At what biaxial strain in the (111) plane is the strain normal to the plane of CaO (rock salt) equal to 0.983 %, within 0.100 %? LDA calculations in Quantum ESPRESSO give the answer. Calculations can be done at -1.6, -0.8, +0.8 and +1.6 % and at no other setting.

Starting at −0.8 % gives 0.515 %. So far the result is too low. Because a crystal that is stretched in a plane usually gets thinner across it, the search moves to −1.6 %, which gives 1.029 %. That result is close enough to 0.983 %. The search stops after two runs. Between the runs, the target of 0.983 % lies at about −1.528 %.